### Finding the pressure that gives SrTiN2 (P4/nmm) the wanted volume per atom

Our question is this: which pressure brings the volume per atom of SrTiN2 (P4/nmm) to 13.4 Å³, to within 0.1 Å³? To find out, we run calculations with PBEsol in SIESTA. Only the settings 0, 5, 10, 15 and 20 GPa can be used for the runs, so we have to pick from this list.

For a start, we try 15 GPa, which gives 13.0 Å³.

Our result is too low, so we need to move the setting. We know that pressure lowers the volume per atom. That points us to 5 GPa, which gives 13.8 Å³.

Following a straight line through the last two runs, the target should be at about 10.0 GPa. So we try 10 GPa, the nearest available setting, and get 13.4 Å³.

Good, that lies within the tolerance of the target value. The search ends here.